Out of 10 films that contain nitrogen, we want the one with a minimum direct gap of 4.88 eV within 0.20 eV. The minimum direct gap comes from r2SCAN calculations in VASP 6.6.1, done candidate by candidate.

Before starting, it helps to have the mean nearest-neighbour distance of each candidate at hand. These values come from earlier calculations:

\begin{tabular}{lrrr}
\hline
candidate & crystal structure & film & mean nearest-neighbour distance (Å) \\
\hline
CsCSN(100) & Pnma & 15.9 Å & 1.79 \\
AlGaPN(11-20) & P3m1 & 7.0 Å & 1.98 \\
In3As2N(100) & I-4m2 & 4.1 Å & 2.34 \\
Al2AsN(010) & Cm & 8.9 Å & 2.00 \\
Al2InN3(110) & Cmc2\_1 & 4.9 Å & 1.87 \\
InN(10-10) & wurtzite & 12.2 Å & 2.11 \\
ZnGeN2(11-20) & R3m & 6.4 Å & 1.84 \\
Ca2BrN(11-20) & R-3m & 7.3 Å & 2.46 \\
AlGaIn4N6(010) & Cm & 10.2 Å & 1.98 \\
NaCNO(11-20) & R3m & 5.2 Å & 1.47 \\
\hline
\end{tabular}

A useful guide for films that contain nitrogen: in earlier results, a larger mean nearest-neighbour distance mostly came with a smaller minimum direct gap. We choose candidates with this in mind.

1. We start with InN(10-10), which gives 0.35 eV.
2. Too low. The next candidate is NaCNO(11-20), with a smaller mean nearest-neighbour distance of 1.47 Å, and it gives 5.05 eV.

That is within the tolerance, so this is the crystal we were looking for.